Task: find the biaxial strain in the (001) plane that brings the volume per atom of AlCl3 (C2/m) to 23.049 Å³ (tolerance 0.040 Å³). Method: PBE+D3(BJ), program: Quantum ESPRESSO. The calculations are restricted to the settings -0.75, 0, +0.75 and +1.5 %.

First run: 0 %, result 22.479 Å³.

With the value too low, the next setting is chosen on the side indicated by physics: stretching a crystal usually gives it more volume. This gives +0.75 %, with the result 22.770 Å³.

Fitting a straight line to the last two runs gives roughly +1.47 %. The closest setting is +1.5 %, where the value is 23.071 Å³.

The deviation from the target 23.049 Å³ is within the tolerance. The search ends here.